We want the strain along [111] under uniaxial stress at which AlN (rock salt) has a volume per atom of 8.66 Å³, to within 0.01 Å³. To find it we run MEAM in LAMMPS at several settings. Calculations can be done at -1, 0, +1 and +2 %, and at no other setting.

The first run, at 0 %, gives 8.56 Å³. The current result is too low. It helps to recall that stretching a crystal usually gives it more volume. Following that, we moved to +1 %, with a result of 8.62 Å³. Drawing a straight line through the last two points puts the target near +1.7 %. So we go to +2 %, which gives 8.69 Å³. The search ends without a match. The target of 8.66 Å³ lies between the results for +1 % and +2 %, which are neighbouring settings, but neither result is within the tolerance. The closer one is +2 %, with 8.69 Å³. A straight line between the two results reaches the target at about +1.6 %.